For AlCuAsI (single layer), the biaxial strain in its plane giving a mean nearest-neighbour distance of 2.490 Å within 0.001 Å is searched for, using PBE as implemented in VASP 6.6.1. The settings considered here are restricted to 0, +1.2, +2.4 and +4.8 %.

At +2.4 %, a value of 2.497 Å is obtained. It is known that stretching a crystal usually moves its atoms apart. With the current value too high, the calculation was therefore repeated at 0 %, which yielded 2.485 Å.

A straight line through the last two runs reaches the target at about +1.0 %. The nearest available setting, +1.2 %, gives 2.491 Å. The target is thus reached within the tolerance, and the search was completed after three runs.